It is asked at which strain along [010] under uniaxial stress the mean nearest-neighbour distance of MgZnSi2O6 (Cm) reaches 1.685 Å, within 0.001 Å. The question is answered by calculations with rigid-ion Morse in LAMMPS 22 Jul 2025. The settings open to calculation are restricted to -1, 0, +1 and +2 %.

A value of 1.691 Å results from the first run, at +1 %. Because the current result is too high and stretching a crystal usually moves its atoms apart, the search proceeds to −1 %. The value found there is 1.685 Å. The deviation from the target of 1.685 Å is within the tolerance, so the search stops here, after two runs in all.